Which of 11 films that contain zinc has an ionisation energy of 6.03 eV (tolerance 0.06 eV)? Candidates are evaluated sequentially with PBE in VASP 6.6.1. All structures had been relaxed with PBEsol prior to these calculations. Previously calculated band gaps for all candidates are as follows.

| candidate | crystal structure | film | band gap (eV) |
|---|---|---|---|
| ZnCdHgTe3(010) | Imm2 | 9.0 Å | 1.17 |
| Mg2Zn2CdS5(11-20) | R3m | 3.9 Å | 2.61 |
| MgZnPI(11-20) | P3m1 | 6.4 Å | 1.66 |
| MgZn3O4(11-20) | R3m | 4.8 Å | 1.81 |
| ZnCdO2(11-20) | P3m1 | 10.1 Å | 0.70 |
| ZnS(110) | zinc blende | 15.1 Å | 2.40 |
| SrZnTe2(110) | – | 9 Å, Zn at the surface | 0.20 |
| MnZnSe2(11-20) | P3m1 | 8.1 Å | 0.52 |
| BaZn2As2(101) | – | 12 Å, As at the surface | 0.40 |
| Zn2SO(110) | P4/mmm | 7.1 Å | 0.50 |
| Mg2ZnCdO4(11-20) | R-3m | 7.7 Å | 0.51 |

Earlier results for films that contain zinc show that a larger band gap mostly accompanies a higher ionisation energy. This trend guides the choice of candidates.

The first calculation, for MgZn3O4(11-20), yields 5.63 eV. The result is too low. Next is a crystal with a larger band gap: ZnS(110), with 2.40 eV. It gives 6.01 eV. As this result lies within tolerance of the target value, this crystal is the one sought.